Goal: find the pressure at which the minimum direct gap of CdTe (wurtzite) reaches 1.345 eV, within 0.007 eV. Calculations with HSE06@PBE in GPAW 26.7.0. The crystal structures used here had been relaxed with PBE. The available settings are 0, 0.5, 1 and 1.5 GPa, and no others can be run.

Starting at 0 GPa: 1.295 eV. Run one sat at the edge of the available settings and came out too low. With one side left to search, 1 GPa is next. Result: 1.388 eV. A straight line through the last two runs reaches the target near 0.54 GPa. Nearest available setting 0.5 GPa gives 1.343 eV. That meets the target of 1.345 eV within tolerance. Search closed after three runs.

All runs described above are listed below in the order they were made.

\begin{tabular}{lr}
\hline
pressure (GPa) & minimum direct gap (eV) \\
\hline
0 & 1.295 \\
1 & 1.388 \\
0.5 & 1.343 \\
\hline
\end{tabular}